A value of the strain along [100] under uniaxial stress is looked for at which the band gap of V2MoO8 (Cmm2) lies within 0.01 eV of 0.81 eV. The calculations are done in Quantum ESPRESSO 7.5 with PBEsol. Runs are restricted to a fixed set of settings, namely -1, 0, +1 and +2 %.

A value of 0.77 eV is found in the first run, which is made at 0 %. This value is too low. From a single run it cannot be told in which direction to go, so a second run is made at +2 %. It gives 0.69 eV.

By a linear estimate through the last two points, about −1.0 % would be needed. The run is therefore made at −1 %, the nearest available setting, and gives 0.83 eV. For the target of 0.81 eV, the two neighbouring settings −1 % and 0 % bracket the value, but each misses it by more than the tolerance. The closest result is therefore taken: 0.83 eV, obtained with −1 %. A linear estimate places the target at about −0.7 %.

All runs described above are listed in the table below, in the order in which they were made.

```
strain (%)  band gap (eV)
0                    0.77
2                    0.69
−1                   0.83
```